Finding the biaxial strain in the (001) plane that gives Al3Ga2As5 (I-4m2) a set density

Using VASP 6.6.1 with PBE, we change the biaxial strain in the (001) plane for Al3Ga2As5 (I-4m2) until its density lies within 0.01 g/cm³ of 4.15 g/cm³. You can run the calculation at -1.6, -0.8, 0, +0.8 and +1.6 %, but at no other setting.

Starting point: 0 %, giving 4.18 g/cm³. The current result is too high. Because stretching a crystal usually lowers its density, the step goes to +0.8 %. It gives 4.15 g/cm³. The result is close enough to 4.15 g/cm³, and the search ends here.